Searching over the thickness of a film with (100) faces for a target surface energy in NbSiAs (P4/nmm)

The task is to find the thickness of a film with (100) faces at which NbSiAs (P4/nmm) has a surface energy of 2.188 J/m², allowing a deviation of 0.005 J/m². To do so, we perform calculations with PBEsol in GPAW. The calculations can be carried out only at the following settings: 5.2, 7, 8.7 and 10.4 Å.

The first run, at 8.7 Å, gives 2.102 J/m². The value is below the target, but one run alone does not show which way to move. A second run at 10.4 Å yields 2.094 J/m².

The last step went the wrong way, so we turn to the other side and try 7 Å. This gives 2.119 J/m². We moved the right way, but not far enough. The next run is therefore at 5.2 Å, further on, and gives 2.188 J/m². The result meets the target of 2.188 J/m² within the tolerance, and no further runs are needed.